**Finding the biaxial strain in the (0001) plane at which AlBPN (P-6m2) attains a chosen volume per atom**

At what biaxial strain in the (0001) plane does AlBPN (P-6m2) reach a volume per atom of 13.827 Å³, within 0.030 Å³? I addressed this with a series of PBE+D3(BJ) calculations in Quantum ESPRESSO 7.5. Calculations can be carried out only at the following settings: -2.4, -1.6, -0.8 and 0 %.

I started the search at 0 %, which gave 14.046 Å³. It is known that stretching a crystal usually gives it more volume. As my value so far was too high, I moved to -0.8 %, where the calculation gave 13.847 Å³. This is close enough to 13.827 Å³ to fall within the tolerance, so no further runs were needed.